### Tuning the density of ZnCdTe2 (P-4m2) through the biaxial strain in the (001) plane

We look for the biaxial strain in the (001) plane that brings the density of ZnCdTe2 (P-4m2) to 5.93 g/cm³, with a tolerance of 0.01 g/cm³. The calculations use PBEsol+D3(BJ)+U as implemented in VASP. We can run calculations at 0, +1.2, +2.4 and +3.6 %, and at no other settings.

The first run, at 0 %, gives 6.05 g/cm³. So far the value is too high. Since stretching a crystal usually lowers its density, the next run moves to the side that this points to, with +1.2 %, and gives 6.01 g/cm³. A linear estimate through the two most recent results points to about +3.6 %. At +3.6 %, the nearest setting available, we get 5.93 g/cm³. With the result inside the tolerance around the target of 5.93 g/cm³, the search is complete.

All runs mentioned above appear in the table below, arranged in the order in which they were performed.

| strain (%) | density (g/cm³) |
|---|---|
| 0 | 6.05 |
| 1.2 | 6.01 |
| 3.6 | 5.93 |